**Finding a target bulk modulus among crystals with the rock-salt structure**

A bulk modulus of 275.06 GPa, within 7.00 GPa, is looked for among 8 crystals with the rock-salt structure. Candidates are calculated singly with optPBE-vdW in VASP. The mean nearest-neighbour distance of each candidate, known from earlier calculations, is listed in the table below.

| candidate | mean nearest-neighbour distance (Å) |
|---|---|
| VN | 2.0661 |
| CdO | 2.3953 |
| TiN | 2.1304 |
| BeO | 1.8299 |
| MgO | 2.1224 |
| BaO | 2.7875 |
| SrO | 2.6030 |
| CaO | 2.4189 |

Earlier results for crystals with the rock-salt structure show that those with a larger mean nearest-neighbour distance mostly have a lower bulk modulus. This was used to guide the choice of candidates.

For BaO, the first candidate, a bulk modulus of 71.16 GPa is calculated. With the result below the target, VN is calculated next, as its mean nearest-neighbour distance of 2.0661 Å is smaller. This yields 310.40 GPa. Fitting a straight line to the last two results gives a mean nearest-neighbour distance of about 2.1727 Å. So TiN is next, at 2.1304 Å. Its result is 273.35 GPa. The search is complete at this point. The crystal sought is this one, found after three runs.